Selection among crystals of four elements by band gap

We sought, among 11 crystals of four elements, one with a band gap of 3.006 eV, within 0.100 eV. The band gap was calculated for one candidate at a time, using PBE+D3(BJ) in GPAW. Prior to these calculations, all structures were relaxed with r2SCAN.

The mean atomic mass of each candidate is already known and listed below.

| candidate | mean atomic mass (u) |
|---|---|
| ZnCd6HgSe8 (P1) | 98.3 |
| ZnCdSi2O6 (R3) | 33.0 |
| ZnBeHgTe3 (Cm) | 109.6 |
| Cu2HgSnSe4 (I-42m) | 95.3 |
| Mg3Zn3Cd2Te8 (Cmm2) | 94.7 |
| Rb2KInF6 (Fm-3m) | 43.9 |
| Cd4TeSe2S (Cm) | 95.9 |
| SiGeSO3 (P1) | 30.1 |
| Zn2CdSeS2 (P3m1) | 64.4 |
| Mg3Zn3Cd2S8 (Cmm2) | 46.9 |
| Cs3CdPb2F9 (P-3m1) | 73.1 |

The choice of the next candidate was based on earlier results for crystals of four elements, in which a higher mean atomic mass mostly accompanies a smaller band gap.

Starting with SiGeSO3, we obtain a band gap of 3.659 eV. Being too high, the value calls for a higher mean atomic mass. For Mg3Zn3Cd2S8, with 46.9 u, the result is 2.178 eV. Following the linear estimate of about 37.5 u for the mean atomic mass, the next candidate was ZnCdSi2O6 (33.0 u), which yields 2.936 eV. The search among crystals stopped here, with the sought crystal identified after three runs.